Among 11 crystals that contain hafnium, which reaches an elastic constant C11 of 390 GPa to within 10 GPa? UPET calculations with PET-MAD-S 1.6, one candidate at a time, will tell.

Previous calculations provide the formation energy for each candidate, shown in the table.

```
candidate          formation energy (eV/atom)
Hf3Si3N8 (R3)                         -1.3455
Hf3TiAl2C2 (P3m1)                     -0.7858
SrHfBiSb (R3m)                        -0.8095
HfTi4CN4 (R3m)                        -1.8076
Zr4Hf3C2N5 (I4mm)                     -1.7270
HfTiN2 (P-6m2)                        -1.8887
Zr2HfN3 (P-3m1)                       -1.9637
Hf4NbN5 (I4/mmm)                      -1.7682
HfTiTaN3 (P3m1)                       -1.6480
Hf2GeSnC2 (P3m1)                       0.0781
HfWSiC (R3m)                          -0.3847
```

Among crystals that contain hafnium, a higher formation energy has mostly gone with a lower elastic constant C11 in earlier results, and the search uses this.

Starting with HfTiN2, the elastic constant C11 comes out at 511 GPa. Since that is too high, Hf3Si3N8, with a higher formation energy of -1.3455 eV/atom, is next. Result: 239 GPa. A straight line through the last two results gives a target formation energy of about -1.6471 eV/atom. HfTiTaN3, at -1.6480 eV/atom, is the closest one left and yields 379 GPa. A straight line through the last two results puts the target at a formation energy of about -1.6718 eV/atom. Nearest among the rest is Zr4Hf3C2N5 (-1.7270 eV/atom), which gives 390 GPa. The crystal fits the target 390 GPa. The search is finished.